The goal is to find the share of Cd replaced by Hg that gives Cd3TeSeS (Imm2) a lattice parameter a of 4.4171 Å, within 0.0020 Å. Calculations with r2SCAN in VASP are used for this. We were limited to runs at 0, 33.3, 66.7, 83.3 and 100 %.

A first run is made at 33.3 %. It gives 4.4006 Å. The result is below the target. With only one run, the direction is not yet known. A second run at 83.3 % gives 4.4160 Å. The target of 4.4171 Å is met within the tolerance. The search took two runs.